Target uniaxial stress for GaSb (zinc blende): search over strain along [110] under uniaxial stress

At which strain along [110] under uniaxial stress does the uniaxial stress of GaSb (zinc blende) come to 1.08 GPa, within 0.10 GPa? Calculations with PBE in GPAW are used to answer this. Runs can be performed at -1.5, -0.75, +0.75 and +1.5 %, and at no other setting.

The search starts at +0.75 %, with a result of 0.53 GPa. It is known that more stretching needs more tensile stress. As the value was too low, the search moved to +1.5 %, and the result was 1.07 GPa. The deviation from the target is within the tolerance. The search therefore ends.